The aim is to find, among 10 crystals of three elements, a crystal whose product of resistivity and mean free path is 34.9 ×10⁻¹⁶ Ω m², to within 1.0 ×10⁻¹⁶ Ω m². Candidates are calculated one after the other using rev-vdW-DF2 in VASP 6.6.1. The volume per atom of each candidate comes from earlier calculations and is collected in the following table.

| candidate | volume per atom (Å³) |
|---|---|
| ZnNiSb (half-Heusler) | 17.31 |
| NaMg2As2 (R-3m) | 23.35 |
| NaAl2As2 (R-3m) | 22.39 |
| ZrTaC2 (P4/mmm) | 11.93 |
| TiPdTe4 (P-3m1) | 26.18 |
| ZrPdTe4 (P-3m1) | 27.52 |
| HfPdTe4 (P-3m1) | 27.63 |
| ZrMoTe4 (P-6m2) | 27.53 |
| NaSn2As2 (R-3m) | 26.15 |
| InNiSb (half-Heusler) | 20.41 |

In earlier results for crystals of three elements, the ones with a larger volume per atom mostly had a larger product of resistivity and mean free path as well. This serves as a guide for the search. First up is ZnNiSb, with a result of 10.0 ×10⁻¹⁶ Ω m². Since the result is below the target, a crystal with a larger volume per atom comes next. HfPdTe4, at 27.63 Å³, gives 38.1 ×10⁻¹⁶ Ω m². The last two results, joined by a straight line, suggest a volume per atom of about 26.45 Å³. Next is therefore TiPdTe4, at 26.18 Å³, the nearest remaining candidate, giving 31.2 ×10⁻¹⁶ Ω m². A linear estimate from the last two results points to a volume per atom of about 26.96 Å³. ZrPdTe4, at 27.52 Å³, is the nearest of those left, and its result is 34.6 ×10⁻¹⁶ Ω m². The result falls within the tolerance, so this crystal is the answer and no more candidates need checking.